Target band gap for TiSiGeO6 (P2): a scan over strain along [010] under uniaxial stress

At which strain along [010] under uniaxial stress does TiSiGeO6 (P2) have a band gap of 4.801 eV, to within 0.004 eV? We address this with r2SCAN calculations in VASP. Runs were possible only at the settings -3, -2, -1 and 0 %.

Run one is at -1 %, with a result of 4.771 eV. The value is too low. A single run cannot show the trend, so we also run at -2 %. That gives 4.800 eV. The result falls within the tolerance. In total, the search took two runs.